We want to find the strain along [010] under uniaxial stress at which the minimum direct gap of Sr2HfTiO6 (Amm2) reaches 2.930 eV, within 0.010 eV. We answer this with calculations using PBE in CP2K. The relaxation of the structures was done beforehand, with PBEsol. The runs are limited to -4.5, -3, -1.5 and 0 %.

We begin with a run at 0 %. It gives 3.101 eV. The search started at one end of the range, and the result was too high. That leaves only the settings on one side. I chose -1.5 % for the next run. The result was 3.014 eV.

The last two runs give a linear estimate of about -2.9 %. The nearest available setting is -3 %. It gives 2.925 eV. This is within the tolerance of the target, so the search ends.

Here are all the runs, from first to last.

| strain (%) | minimum direct gap (eV) |
|---|---|
| 0 | 3.101 |
| -1.5 | 3.014 |
| -3 | 2.925 |